This section identifies a crystal among 10 crystals that contain gallium whose band gap equals 0.18 eV within 0.04 eV. Each candidate is calculated in turn with PBE+D3(BJ) in GPAW.

We list the known mean atomic mass of the candidates below.

```
candidate        structure  mean atomic mass (u)
GaAlN2               P-4m2                  31.2
GaAuSeS               Pmm2                  94.4
GaHgS2               P-6m2                  83.6
Al4Ga2In2Te3Se5         Pm                  78.4
AlGa4InAs6              Cm                  72.5
Ga8Te3Se3S2             Cm                  77.6
GaAuTe2              P-6m2                 130.5
LiGaI4               P-4m2                  97.4
GaIn7TeSe7            P3m1                  97.1
AlGaIn2Se6              Cm                  80.0
```

The choice of candidates follows a trend seen in earlier results for crystals that contain gallium. In these, a higher mean atomic mass usually comes with a smaller band gap.

Our first calculation, for Al4Ga2In2Te3Se5, gives 0.79 eV.

The value exceeds the target. We therefore choose GaIn7TeSe7, whose mean atomic mass is higher at 97.1 u, and obtain 0.15 eV.

This makes it the crystal sought, and the search stops here.